Finding the share of Al replaced by Sn that gives AlCu (C2/m) the wanted distance to the site's neighbours

I want to know at what share of Al replaced by Sn the distance to the site's neighbours of AlCu (C2/m) comes to 2.7887 Å, within 0.0040 Å, and I determine this from r2SCAN calculations run in the unnamed plane-wave code. The settings open to me are 0, 6.67, 10 and 20 %. Nothing in between can be run.

The first run, at 0 %, gives 2.6861 Å. I began at one end of the available settings. The value was too low, so the only settings left to try were on one side, and I continued with 6.67 %. It gave 2.7762 Å.

Closer, but still short of the target. Going further, to 10 %, gives 2.7869 Å. This value is acceptable, and I stopped the search.